The question is which of 10 crystals of space group I-42m that contain sulfur has a lattice parameter a of 5.4210 Å, within 0.0100 Å. The lattice parameter a is calculated with SevenNet-0 in SevenNet 0.13.0, one candidate at a time.

The candidates are listed below together with their known mean atomic masses.

```
candidate	mean atomic mass (u)
ZnAg2SiS4	54.68
CoCu2SiS4	42.79
Cu2ZnSnS4	54.93
CdCu2SnS4	60.81
ZnCu2GeS4	49.17
ZnAg2GeS4	60.25
ZnAg2PbS4	77.07
HfZnCu2S4	62.40
ZnAg2SnS4	66.01
MnCu2SnS4	53.62
```

The choice was guided by earlier results for crystals of space group I-42m that contain sulfur, in which a higher mean atomic mass usually accompanied a larger lattice parameter a.

Starting with CdCu2SnS4, the calculation gives a lattice parameter a of 5.6456 Å. This is too high, so a crystal with a lower mean atomic mass is taken next: MnCu2SnS4, with a mean atomic mass of 53.62 u. It gives 5.5427 Å. According to a linear estimate, the target corresponds to a mean atomic mass of about 45.12 u. The candidate closest to this among those left is CoCu2SiS4 (42.79 u), with a result of 5.1602 Å. The straight line connecting the two most recent results reaches the target at a mean atomic mass of about 50.17 u, so ZnCu2GeS4, with 49.17 u, is calculated next. It gives 5.3449 Å. The search ended without a match. Taken together, the results and the rule that guided the search place the sought crystal at a mean atomic mass between 49.17 u and 53.62 u, yet none of the remaining candidates falls within that interval. The closest value obtained was that of ZnCu2GeS4, at 5.3449 Å.